## Searching crystals of four elements for a chosen minimum direct gap

This part looks for a crystal among 10 crystals of four elements whose minimum direct gap is 0.7 eV, with a tolerance of 0.1 eV. Candidates are calculated one after the other with HSE03, using VASP. The crystal structures used here had been relaxed beforehand with a different method, PBE.

The mean atomic mass of each candidate is already known and is listed in the table below.

\begin{tabular}{lrr}
\hline
candidate & structure & mean atomic mass (u) \\
\hline
Na2ScTe2F & Cmmm & 60.9 \\
La2ScAlO6 & P4/mmm & 44.6 \\
Ba2TiSnO6 & Pmm2 & 53.7 \\
HfSi2GeO8 & I-4m2 & 36.3 \\
Y3AlIn2N6 & P4mm & 50.6 \\
In2CuAgS4 & I-4 & 66.2 \\
Mg3TeSeS & P3m1 & 51.9 \\
AlGa3Sb2P2 & Amm2 & 67.7 \\
La3Ti2N3O4 & Immm & 51.5 \\
AlIn3Sb2P2 & Amm2 & 84.6 \\
\hline
\end{tabular}

For crystals of four elements, previous calculations suggest that a higher mean atomic mass usually goes together with a smaller value of the minimum direct gap. The search made use of this trend.

Starting with La2ScAlO6, the minimum direct gap comes out as 4.1 eV.

The value is too high. The next choice is therefore AlIn3Sb2P2, which has a higher mean atomic mass of 84.6 u, and its result is 0.4 eV.

Since the result is below the target, a crystal with a lower mean atomic mass is chosen next. This is AlGa3Sb2P2, whose mean atomic mass is 67.7 u, and it gives 0.7 eV.

Since this lies within the tolerance, this crystal is the one being searched for.